Target: a density of 6.88 g/cm³ within 0.30 g/cm³. Candidates: 14 crystals of two elements. Calculations: PBE, the unnamed code, one at a time.

Already available for all candidates is the mean atomic mass:

```
candidate,mean atomic mass (u)
W2N (P-3m1),127
GaP (R3m),50
CuMo (WC type),80
AlFe (CsCl type),41
Na3Nb (Cu3Au type),40
Ti2In (antifluorite),70
SnTe3 (Fm-3m),125
Ti5W (P4/mmm),71
TiTa2 (Pn-3m),137
SiB5 (P6/mmm),14
MnB6 (P6/m),17
CuGe6 (Im-3m),71
SbC (Pnma),67
Sn4Se3 (R-3m),102
```

Trend for crystals of two elements from earlier results: higher mean atomic mass, mostly higher density. The candidates are chosen accordingly.

First candidate: AlFe, with a density of 5.79 g/cm³. Since the last result is too low, the next candidate has a higher mean atomic mass: GaP, at 50 u, giving 4.01 g/cm³. The result for GaP moved away from the target, against the rule of thumb. So mean atomic mass is not all that counts. The search continues. Since the last result is too low, the next candidate has a higher mean atomic mass: CuMo, at 80 u, giving 9.34 g/cm³. The last two results, joined by a straight line, place the target near a mean atomic mass of 66 u. SbC, with 67 u, comes nearest and gives 6.96 g/cm³. This crystal is the one sought, and the search ends.